The aim of this part of the work was to locate the pressure for which the density of GaCuO2 (R-3m) equals 6.370 g/cm³ within a tolerance of 0.020 g/cm³. The calculations were carried out with PBEsol in VASP 6.6.1. Since runs are possible only at 0, 2.5, 5 and 10 GPa, the answer is restricted to these values.

We began at 0 GPa, where the calculation yields 6.271 g/cm³.

It is known that pressure raises the density. As the current result was too low, this pointed to 5 GPa as the next setting, and the run there gave 6.459 g/cm³.

A straight line through the last two results reaches the target at about 2.6 GPa. The nearest available setting is 2.5 GPa, which gives 6.366 g/cm³.

This is close enough to the target of 6.370 g/cm³ to fall within the tolerance, which ended the search.

For completeness, every run discussed in this section is collected in the following table, arranged in the order in which it was carried out.

| pressure (GPa) | density (g/cm³) |
|---|---|
| 0 | 6.271 |
| 5 | 6.459 |
| 2.5 | 6.366 |